**How the lattice parameter a of AlB3N4 (Pmm2) depends on pressure**

We want the pressure at which AlB3N4 (Pmm2) has a lattice parameter a of 2.6314 Å, give or take 0.0006 Å. I used PBE+D3(BJ) in VASP to find it. At the moment the only settings I can compute are 0, 1.5, 3 and 4.5 GPa.

I started at 0 GPa. That gives 2.6404 Å. The current value is too high. The relevant fact here is that pressure usually shortens the lattice parameters. Following it, the next setting is 1.5 GPa. That run gives 2.6358 Å. A linear estimate through the last two runs points to about 2.9 GPa. 3 GPa is the nearest setting available, and it gives 2.6315 Å. That result meets the target within the tolerance. No further runs are needed.

I have put every run in the table below, in order.

| pressure (GPa) | a (Å) |
|---|---|
| 0 | 2.6404 |
| 1.5 | 2.6358 |
| 3 | 2.6315 |